We look for a crystal among 13 films with (10-10) faces that contain nitrogen whose ionisation energy is 5.73 eV, to within 0.09 eV. Each candidate is calculated in turn with PBEsol, using the unnamed plane-wave code.

Previous calculations have established the band gap of each candidate. These values are collected here.

```
candidate,crystal structure,film,band gap (eV)
Al3GaB2N6(10-10),–,"9 Å, B at the surface",3.223
GaIn5N6(10-10),P31m,15.6 Å,0.327
ScInN2(10-10),R-3m,3.8 Å,0.439
CdCN2(10-10),R-3m,6.1 Å,0.589
Ga4BN5(10-10),–,"14 Å, B at the surface",1.878
GaN(10-10),–,"14 Å, Ga at the surface",1.621
In6PN5(10-10),P31m,5.5 Å,0.746
Sc2InN3(10-10),P-3m1,14.0 Å,0.339
Al4As3N(10-10),–,"14 Å, N at the surface",0.911
AlN(10-10),wurtzite,8.1 Å,2.587
InN(10-10),wurtzite,9.2 Å,0.344
ScGaN2(10-10),R-3m,3.6 Å,0.993
Mg3N2(10-10),P6_3/mmc,6.0 Å,0.459
```

Earlier results for films with (10-10) faces that contain nitrogen show that those with a larger band gap mostly have a higher ionisation energy. This guides the choice of the next candidate.

We start with Al3GaB2N6(10-10), which gives 6.25 eV. This is too high, so a crystal with a smaller band gap is next: AlN(10-10), whose band gap is 2.587 eV. It gives 5.71 eV. Since this is within the tolerance of the target, no further crystals need to be examined.